At which share of As replaced by Sb does the lattice parameter b of Al7As4P3 (C2) reach 5.702 Å, within 0.010 Å? PBE calculations in Quantum ESPRESSO 7.5 are used to find out. No settings other than 0, 25, 50, 75 and 100 % can be run.

Starting from 75 % gives 5.844 Å.

With the value too high and only one point so far, the next calculation is placed at 50 %, which yields 5.774 Å.

The last two runs, joined by a straight line, point to about 24 %. At 25 %, the nearest setting available, the result is 5.704 Å.

That matches the target of 5.702 Å within the tolerance, and the search stops here.